This search covered 11 crystals of space group R3c and sought an elastic constant C13 of 102.40 GPa, within 3.00 GPa. Each candidate was calculated individually with MACE-MPA-0 using MACE 0.3.16.

The following table lists the candidates together with their formation energy, taken from earlier calculations.

```json
[
  {"candidate": "AlInSe3", "formation energy (eV/atom)": -0.586},
  {"candidate": "ScInO3", "formation energy (eV/atom)": -2.680},
  {"candidate": "MgPbO3", "formation energy (eV/atom)": -1.757},
  {"candidate": "ScTiO3", "formation energy (eV/atom)": -3.308},
  {"candidate": "CdSnO3", "formation energy (eV/atom)": -1.557},
  {"candidate": "MgSiO3", "formation energy (eV/atom)": -2.732},
  {"candidate": "ZnSiTe3", "formation energy (eV/atom)": 0.002},
  {"candidate": "TaAgS3", "formation energy (eV/atom)": -0.520},
  {"candidate": "AlInO3", "formation energy (eV/atom)": -2.391},
  {"candidate": "AlInS3", "formation energy (eV/atom)": -0.736},
  {"candidate": "VAgS3", "formation energy (eV/atom)": -0.373}
]
```

Among crystals of space group R3c, a higher formation energy had mostly gone with a lower elastic constant C13 in earlier results, and this was used to select the next candidate.

The calculation for CdSnO3, the first candidate, yielded 96.58 GPa. To raise the result, we selected MgPbO3, whose formation energy of -1.757 eV/atom was lower, and obtained 73.87 GPa. The result for MgPbO3 moved away from the target, contrary to the rule of thumb, so the formation energy did not determine the outcome alone. The search continued. As the result was too low, ScInO3 followed, with a lower formation energy of -2.680 eV/atom. It gave 103.87 GPa. This crystal was accordingly the one sought, and no further candidates were examined after three runs.